This search runs through 12 sheets that contain oxygen to find an energy above the bulk of 0.646 J/m², allowing 0.020 J/m². Calculations with r2SCAN+rVV10 in VASP 6.6.1 are done for one crystal at a time.

Values of the layer spacing from earlier calculations are given below for all candidates.

```
candidate      form  layer spacing (Å)
GeO        5 layers               4.31
CrClO      2 layers               7.72
WMo3O12    2 layers               7.06
NiH2O2     3 layers               4.47
CoH2O2     4 layers               4.54
NbSn2BiO6  2 layers               6.67
PbO        4 layers               6.12
SnPbO2     2 layers               5.07
CdMoTeO6   2 layers               9.03
SnPb3O4    2 layers               5.07
ZnPbO2     4 layers               4.37
Hg2MoO4    2 layers               5.87
```

In earlier results for sheets that contain oxygen, the layer spacing and the energy above the bulk mostly move in opposite directions: a larger layer spacing comes with a lower energy above the bulk. The search uses this.

ZnPbO2 is calculated first and gives an energy above the bulk of 0.517 J/m².

The result falls short of the target. The next candidate should have a smaller layer spacing, and GeO, at 4.31 Å, is chosen. It yields 0.656 J/m².

The target was 0.646 J/m². This crystal meets it within the tolerance, so the search stops here.